**Searching over thickness of a film with (10-10) faces for a target mean nearest-neighbour distance in HfN (NiAs type)**

For HfN (NiAs type), we look for the thickness of a film with (10-10) faces that gives a mean nearest-neighbour distance of 2.2384 Å (within 0.0030 Å). Calculations with PBE in Quantum ESPRESSO 7.5 will tell us. Our choice is limited to 5.5, 8.2, 10.9 and 13.6 Å. Any other setting is outside what we can compute.

We begin with a run at 8.2 Å. It returns 2.2196 Å. That is too low. One run does not tell us which way to go. So we make a second run, at 13.6 Å. It gives 2.2403 Å. The result lies within the tolerance. The search is over after two runs.